Aim: among 9 films that contain zinc, find one with a band gap of 2.56 eV (tolerance 0.10 eV). Each candidate is calculated in turn with PBE, using GPAW 26.7.0.

From previous calculations, the mean nearest-neighbour distance of each candidate is as follows.

| candidate | crystal structure | film | mean nearest-neighbour distance (Å) |
|---|---|---|---|
| ZnCd2TeSe2(11-20) | P3m1 | 6.6 Å | 2.56 |
| ZnCd2S3(11-20) | P3m1 | 4.1 Å | 2.37 |
| ZnHgSeS(11-20) | P3m1 | 4.1 Å | 2.36 |
| Zn2SeS(11-20) | R3m | 3.9 Å | 2.31 |
| ZnWO4(001) | P2/c | 5.0 Å | 1.81 |
| ZnHgSe2(11-20) | R3m | 6.3 Å | 2.49 |
| ZnAl(11-20) | R-3m | 4.3 Å | 2.77 |
| KZn2Ga2(100) | P4/nmm | 8.9 Å | 2.78 |
| Zn2CdO3(010) | Imm2 | 20.4 Å | 2.01 |

Guide for the search: among films that contain zinc, the mean nearest-neighbour distance and the band gap have mostly moved in opposite directions in earlier results, a larger mean nearest-neighbour distance going with a smaller band gap.

1. Began with ZnHgSeS(11-20) and got 2.06 eV.
2. Going to a smaller mean nearest-neighbour distance because the value is too low: Zn2SeS(11-20), mean nearest-neighbour distance 2.31 Å, result 2.61 eV.

This is the crystal sought (target 2.56 eV). Search stopped after two runs.